Here's the question. At what pressure does the volume per atom of Mo2S3O3 (C2/m) reach 18.27 Å³, within 0.04 Å³? We answer it with PBEsol calculations in VASP 6.6.1. Runs are possible at 0, 2.5, 5 and 7.5 GPa. That's the full list.

First run: 0 GPa. Result: 18.57 Å³.

Right now we are too high. Here is the physics: pressure lowers the volume per atom. That points to 2.5 GPa. The result is 18.25 Å³.

This one is within the tolerance. So we are finished. It took two runs.

For exactly 18.27 Å³, interpolation between the runs gives about 2.34 GPa.